## Finding the pressure at which CuSn (NiAs type) reaches a target Fermi velocity

At what pressure does CuSn (NiAs type) reach a Fermi velocity of 11.104 ×10⁵ m/s, within 0.010 ×10⁵ m/s? Calculations with PBEsol+SOC in FLEUR MaX-R8.1 can answer that, as follows. Before these calculations, the structures had been relaxed with a different method, PBEsol. Runs can be set up at 0, 2, 4 and 6 GPa, but not at any setting other than these.

Starting at 2 GPa, the calculation gives 11.196 ×10⁵ m/s.

The value is above the target. With only one point the direction is unknown, so I tried 0 GPa next, which gives 11.101 ×10⁵ m/s.

That is within tolerance of the target, so the search stops here.